A minimum optical phonon frequency of 52.97 cm⁻¹, within 3.00 cm⁻¹, is wanted from one of 12 crystals of three elements. Calculations with PBEsol+D3 in GPAW test the candidates one after another.

We already know the mean nearest-neighbour distances from earlier calculations. They are:

```
candidate         mean nearest-neighbour distance (Å)
GaIn2P3 (I-4m2)                                2.4526
Ga2SeS (P-6m2)                                 2.3948
AlSbAs2 (P-4m2)                                2.5288
GaAlAs2 (P-4m2)                                2.4474
Al3AsP2 (P3m1)                                 2.3732
Zn3Te2Se (I-4m2)                               2.5197
Ga2TeSe (R3m)                                  2.4901
In2BiAs (P-4m2)                                2.7055
GaAlP2 (P-4m2)                                 2.3588
GaBP2 (R3m)                                    2.0677
GaAlSb2 (P-4m2)                                2.6413
GaInSe2 (R3m)                                  2.5414
```

Earlier results on crystals of three elements show mean nearest-neighbour distance and minimum optical phonon frequency moving in opposite directions in most cases. So a larger mean nearest-neighbour distance points to a lower minimum optical phonon frequency.

1. First comes In2BiAs, with a result of 26.35 cm⁻¹.
2. The result falls short of the target, so a smaller mean nearest-neighbour distance is needed. GaInSe2 has 2.5414 Å and gives 48.26 cm⁻¹.
3. A linear estimate from the last two points gives a mean nearest-neighbour distance of about 2.5061 Å. Of those left, Zn3Te2Se comes nearest, with 2.5197 Å. It gives 47.44 cm⁻¹.
4. The rule of thumb failed for Zn3Te2Se. Its result is further from the target, so mean nearest-neighbour distance is not the whole story. The search continues. Since the value is too low, the next candidate has a smaller mean nearest-neighbour distance. That is Ga2TeSe, with 2.4901 Å. Its result is 50.73 cm⁻¹.

This crystal fits. No further candidate is needed.